Out of 10 crystals that contain magnesium we seek one whose formation energy is -1.55 eV/atom to within 0.06 eV/atom, computing the formation energy for one candidate at a time with PBEsol in VASP 6.6.1.

Earlier calculations give the mean nearest-neighbour distance for every candidate, as the following table shows.

| candidate | structure | mean nearest-neighbour distance (Å) |
|---|---|---|
| MgIn2SnO6 | P-6m2 | 2.0323 |
| Li3Mg2In2Ni | P-4m2 | 2.7494 |
| MgZnPt | Imma | 2.6482 |
| MgZn3Te2SeS | Pm | 2.4602 |
| MgHgO2 | R3m | 2.0279 |
| MgSn3O4 | Pm | 2.0420 |
| MgZnSnO3 | P3m1 | 2.0387 |
| MgAs4 | P2_1/c | 2.4842 |
| MgTiO3 | P4mm | 1.8766 |
| Mg2Cd2SO3 | P4/mmm | 2.2189 |

Earlier results for crystals that contain magnesium show that those with a larger mean nearest-neighbour distance mostly have a higher formation energy. This guides the choice of the next candidate. Starting with MgIn2SnO6, the calculated formation energy is -1.76 eV/atom. Because the last result falls short of the target, MgSn3O4 is taken next for its larger mean nearest-neighbour distance of 2.0420 Å. Its result is -1.55 eV/atom. The result matches the target of -1.55 eV/atom within the tolerance, and this crystal is the one sought. The search ends after two runs.